Calculations with revPBE+D3(BJ) in VASP are used to determine the biaxial strain in the (001) plane at which AlInSbP (Pmm2) has a volume per atom of 26.79 Å³, within 0.05 Å³. Runs can be carried out at -2, -1, 0, +1 and +2 %, and at no other settings.

At 0 %, the initial calculation yields 26.58 Å³. It is known that stretching a crystal usually gives it more volume. With the current value too low, the search therefore continues at +2 %, where the result is 27.01 Å³. A straight line through the last two runs reaches the target at about +1.0 %. The nearest available setting is +1 %, which gives 26.80 Å³. With this value inside the tolerance, no further runs are needed.